# Finding a crystal with a given minimum direct gap among crystals with the zinc-blende structure

The task: find one of 10 crystals with the zinc-blende structure whose minimum direct gap is 4.086 eV, within 0.100 eV. We calculate candidates one by one with r2SCAN+D4 in VASP 6.6.1.

The table below shows the mean nearest-neighbour distance for each candidate, taken from earlier calculations.

\begin{tabular}{lr}
\hline
candidate & mean nearest-neighbour distance (Å) \\
\hline
SiC & 1.8813 \\
ZnS & 2.3250 \\
BeSe & 2.2299 \\
BeTe & 2.4421 \\
GaAs & 2.4432 \\
MgTe & 2.7872 \\
MgO & 1.9691 \\
MgSe & 2.5635 \\
MgS & 2.4399 \\
CdS & 2.5381 \\
\hline
\end{tabular}

Earlier results for crystals with the zinc-blende structure show that those with a larger mean nearest-neighbour distance mostly have a smaller minimum direct gap. We use this to guide the choice.

Candidate one is MgTe. The calculation gives 3.155 eV. The value falls short. We choose MgSe, whose mean nearest-neighbour distance of 2.5635 Å is smaller. The calculation yields 3.383 eV. We need a higher value, so we move to a smaller mean nearest-neighbour distance. MgS has 2.4399 Å and gives 4.206 eV. A straight line through the two latest results points to a mean nearest-neighbour distance near 2.4579 Å. The remaining candidate closest to this is GaAs (2.4432 Å). The calculation yields 1.044 eV. This is too low. So we pick a crystal with a smaller mean nearest-neighbour distance: BeTe, with 2.4421 Å. It gives 4.020 eV. This crystal fits the target of 4.086 eV. We end the search here.